Screening crystals of four elements by density

Sought is a crystal among 11 crystals of four elements whose density lies within 0.100 g/cm³ of 7.972 g/cm³. Calculations use Stillinger-Weber in LAMMPS, one candidate after another.

The table gives the known mean atomic mass of the candidates:

\begin{tabular}{lrr}
\hline
candidate & structure & mean atomic mass (u) \\
\hline
Zn5HgTe5Se & P3m1 & 104 \\
Zn2CdHgTe4 & P3m1 & 119 \\
Zn6CdHgSe8 & Cm & 84 \\
Zn5Te2Se2S & R3m & 77 \\
Cd2HgTe2S & Imm2 & 119 \\
Zn6Te4SeS & P-4m2 & 84 \\
Zn4CdTe4Se & Imm2 & 96 \\
Cd2Hg2Te3Se & Cm & 136 \\
ZnCdHgTe3 & Imm2 & 127 \\
Cd6Te2SeS3 & P3m1 & 92 \\
Hg4TeSe2S & P-42m & 140 \\
\hline
\end{tabular}

Among crystals of four elements, a higher mean atomic mass has mostly gone with a higher density in earlier results, so the search uses this as a guide.

The first candidate is Cd2HgTe2S, with a density of 6.427 g/cm³. Too low. Next is Cd2Hg2Te3Se, chosen for its higher mean atomic mass of 136 u, and it gives 6.993 g/cm³. Below the target: a higher mean atomic mass is needed, and Hg4TeSe2S, at 140 u, gives 8.115 g/cm³. Answer: none of the remaining candidates. To reach the target of 7.972 g/cm³, the wanted crystal would need a mean atomic mass from 136 u to 140 u, judging by the results so far and the rule used in the search. No untried candidate lies in that range. The nearest result came from Hg4TeSe2S, at 8.115 g/cm³.